### How strain along [100] under uniaxial stress controls the density of InAlN2 (Cm)

For InAlN2 (Cm), the density depends on strain along [100] under uniaxial stress. Which value gives 5.521 g/cm³, within 0.008 g/cm³? MACE-MPA-0+D3(BJ) calculations in MACE 0.3.16 decide. Each run must use one of the listed settings. These are -3, -1.5, 0, +1.5 and +3 %.

At +1.5 %, the first run gives 5.482 g/cm³. Our value is too low. Because stretching a crystal usually lowers its density, the search moves toward 0 %. That run gives 5.519 g/cm³. Close enough. The target of 5.521 g/cm³ is reached, and the search ends after two runs.